Using PBEsol in VASP, I searched for the strain along [1-100] under uniaxial stress at which the calculated density of HfTa2MoC4 (R3m) equals 12.991 g/cm³ to within 0.020 g/cm³. Calculations can be carried out only at the following settings: -3, -1.5, 0, +1.5 and +3 %.

I began at 0 % and obtained 12.889 g/cm³. Given that stretching a crystal usually lowers its density, and that the value so far was too low, the appropriate next setting was −3 %. At this setting I found 13.082 g/cm³. From a linear estimate through the last two points, the target should lie at roughly −1.6 %. I chose −1.5 % as the nearest available setting, which gave 12.986 g/cm³. This lies within the tolerance around the target of 12.991 g/cm³, so I ended the search after three runs.